The pressure that gives Al2Cu2Ag2Au3 (P3m1) a chosen change in volume per atom

For Al2Cu2Ag2Au3 (P3m1), the change in volume per atom depends on pressure. The aim is a value of -3.1 %, within 0.2 %. The calculations are done with EAM in LAMMPS 22 Jul 2025. The settings at which a calculation may be performed are restricted to 1.5, 3, 4.5 and 6 GPa.

At 1.5 GPa, the first run yields -1.6 %. The first value was too high. It came from a setting at the end of the range. Every other setting lies on the same side. We try 3 GPa and get -3.1 %. The target is -3.1 %, and this is within the tolerance. We stop here.